Calculations with PBEsol in FLEUR MaX-R8.1 were used to find which of 12 crystals that contain bismuth has an effective hole mass of 0.4 mₑ, within 0.1 mₑ. We calculated one candidate at a time. All structures were first relaxed with PBE, a method other than the one used here. The table below lists the band gap of each candidate, taken from earlier calculations.

| candidate | structure | band gap (eV) |
|---|---|---|
| NaBiO2 | R-3m | 0.9 |
| CsLi6BiO6 | R-3m | 1.4 |
| RbLi6BiO6 | R-3m | 1.5 |
| NaBiO2 | C2/m | 1.5 |
| NaLi6BiO6 | R-3m | 1.4 |
| Li6AgBiO6 | R-3m | 0.6 |
| LiBiO2 | R-3m | 1.1 |
| Bi2SeO2 | I4/mmm | 0.3 |
| BaLiBi | P-62m | 0.5 |
| Sr2Bi2BrClO4 | Amm2 | 3.2 |
| AgBiO2 | C2/c | 1.1 |
| Mn2BiI | P-6m2 | 0.4 |

Among crystals that contain bismuth, a larger band gap mostly goes with a larger effective hole mass, according to earlier results. We use this to guide the search.

The first calculation, for Sr2Bi2BrClO4, gave 2.6 mₑ.

The value was too high. The next candidate, RbLi6BiO6, has a smaller band gap of 1.5 eV, and it gave 1.6 mₑ.

The last result exceeded the target. We therefore moved to a smaller band gap and calculated NaBiO2 (R-3m) (0.9 eV), obtaining 2.5 mₑ.

For NaBiO2 (R-3m), the result went in the wrong direction. The band gap alone therefore does not settle the outcome. To lower the result, the next candidate needed a smaller band gap. Bi2SeO2, with 0.3 eV, gave 0.5 mₑ.

It is therefore the crystal that was looked for. The search required four runs.